The formation energy of 17 crystals of space group Imm2 is calculated one by one with LDA in VASP until one comes to −0.8400 eV/atom within 0.0900 eV/atom.

Candidates listed with their known mean atomic mass:

| candidate | mean atomic mass (u) |
|---|---|
| SrCdCuO3 | 51.93 |
| Ga2InSb3 | 103.26 |
| Ag2Bi2Se3S | 112.83 |
| Zn3TeSeS | 72.46 |
| CdHg4Te5 | 155.28 |
| GeSn4C | 93.25 |
| Ga2InP3 | 57.86 |
| ScTaV2Re2 | 116.70 |
| Sc2GeTe3Se | 89.19 |
| Al2GaAsN2 | 37.77 |
| YScGaN3 | 40.93 |
| LaYAl2O6 | 37.78 |
| Hf4Ta3 | 179.54 |
| Ge9Pb | 86.09 |
| ZrHf3N4 | 85.34 |
| GeSb2Te2Se2 | 104.18 |
| Zn3Pb2Te4Se | 119.99 |

The candidates are crystals of space group Imm2. Earlier results for crystals of space group Imm2 indicate that a higher mean atomic mass mostly comes with a higher formation energy, and this guides which candidate is tried. ZrHf3N4 comes first and gives −2.1709 eV/atom. Too low: the search moves to a higher mean atomic mass, choosing Zn3Pb2Te4Se (119.99 u). The result is −0.2565 eV/atom. Drawing a straight line through the last two results gives a mean atomic mass near 109.43 u. Ag2Bi2Se3S, with 112.83 u, is the closest left and gives −0.2072 eV/atom. Ag2Bi2Se3S goes against the expected trend and lands further from the target. The mean atomic mass alone does not decide, and the search goes on. The next candidate, Sc2GeTe3Se, has a lower mean atomic mass of 89.19 u and gives −0.8985 eV/atom. The search stops here, since this crystal meets the target. Total: four runs.